To find the biaxial strain in the (010) plane giving Al5InAs4P2 (Pmm2) an in-plane stress of −1.71 GPa (tolerance 0.40 GPa), a series of PBEsol calculations was run in GPAW 26.7.0. Settings other than -2.4, -1.2, +1.2 and +2.4 % cannot be run.

The search starts at +1.2 %, with a result of 1.74 GPa. Given that the present value is too high and that more stretching needs more tensile stress, the appropriate next setting is −2.4 %. It gives −3.59 GPa. A straight line through the last two runs reaches the target at about −1.1 %. The nearest available setting is −1.2 %, which gives −1.79 GPa. This meets the target of −1.71 GPa within the tolerance, and the search stops here.

A complete list of the runs, in order of execution, follows.

| strain (%) | in-plane stress (GPa) |
|---|---|
| 1.2 | 1.74 |
| −2.4 | −3.59 |
| −1.2 | −1.79 |